Among 11 films that contain tungsten, the aim is to find one whose density of states near the Fermi level equals 1.227 states/eV per atom to within 0.020 states/eV per atom. Candidates are calculated one after another with PBEsol in GPAW.

Earlier calculations provide the mean nearest-neighbour distance for all candidates. These values are collected below.

| candidate | crystal structure | film | mean nearest-neighbour distance (Å) |
|---|---|---|---|
| VCrW(001) | – | 13 Å, Cr at the surface | 2.4386 |
| WP(100) | Pnma | 11.4 Å | 2.4433 |
| NbWSi4(100) | C2/m | 4.0 Å | 2.5168 |
| NiW2(001) | I4/mmm | 8.3 Å | 2.4537 |
| NbWMo3C5(010) | – | 14 Å, Nb at the surface | 2.1507 |
| W3Mo2(100) | C2/m | 3.5 Å | 2.4681 |
| WMo2C3(010) | Cm | 5.8 Å | 2.0783 |
| VW2Si6(001) | Immm | 9.5 Å | 2.5369 |
| ZrWC2(11-20) | P-6m2 | 7.6 Å | 2.1095 |
| Rb2WCl6(111) | Fm-3m | 11.4 Å | 2.5953 |
| WMoN2(100) | Imm2 | 7.1 Å | 2.1053 |

The choice of candidates is guided by earlier results for films that contain tungsten, in which a larger mean nearest-neighbour distance mostly coincides with a higher density of states near the Fermi level.

For WMo2C3(010), the first candidate, the calculation gives 0.525 states/eV per atom.

The result lies below the target. The search therefore moves to Rb2WCl6(111), whose mean nearest-neighbour distance is larger at 2.5953 Å, and obtains 1.224 states/eV per atom.

This crystal matches the target 1.227 states/eV per atom, so the search stops here after two runs.